Screening crystals that contain bromine for a target maximum zone-centre phonon frequency without LO shift

This entry records a search among 13 crystals that contain bromine for one with a maximum zone-centre phonon frequency without LO shift of 329 cm⁻¹, within 20 cm⁻¹. Candidates are calculated one after another with PBEsol, using VASP 6.6.1. Each candidate's mean atomic mass is available beforehand and is given in the table.

| candidate | mean atomic mass (u) |
|---|---|
| Li5BrCl4 (I4/mmm) | 26 |
| Ti2SnBrN3 (P4/mmm) | 48 |
| Cs2Tl2BrCl5 (I4mm) | 93 |
| KBa2BrO6 (Fm-3m) | 49 |
| KAgBr2 (P-3m1) | 77 |
| Li2IBr (R3m) | 55 |
| Rb2Ca2BrCl5 (Cmmm) | 51 |
| KHfPBr2 (P-6m2) | 82 |
| Sr2BBrN2 (R-3m) | 49 |
| CsCdI2Br (Pmmm) | 116 |
| Cd2BrCl3 (P-6m2) | 69 |
| CsGeI2Br (P4/mmm) | 108 |
| NaAgBr2 (R-3m) | 73 |

In earlier results for crystals that contain bromine, those with a higher mean atomic mass have mostly had a lower maximum zone-centre phonon frequency without LO shift. This trend, which holds for crystals that contain bromine, is used to guide the choice.

Starting with Cs2Tl2BrCl5, the result is 217 cm⁻¹. Since this lies below the target, the next candidate is KHfPBr2, with a lower mean atomic mass of 82 u. It gives 323 cm⁻¹. This is the crystal that matches 329 cm⁻¹, so the search finishes here.